**Dependence of the volume per atom of AlGa2InO6 (R3) on strain along [0001] under uniaxial stress**

This section determines the strain along [0001] under uniaxial stress at which the volume per atom of AlGa2InO6 (R3) equals 9.90 Å³ to within 0.02 Å³, using PBEsol calculations in Quantum ESPRESSO 7.5. Only the settings -3, -1.5, 0, +1.5 and +3 % are accessible to the calculations.

At 0 %, the first calculation yields 10.05 Å³. The current value is too high. It is known that stretching a crystal usually gives it more volume. The search therefore moves to -3 %, which yields 9.89 Å³. Since this is within the tolerance, the search terminates here, having required two runs.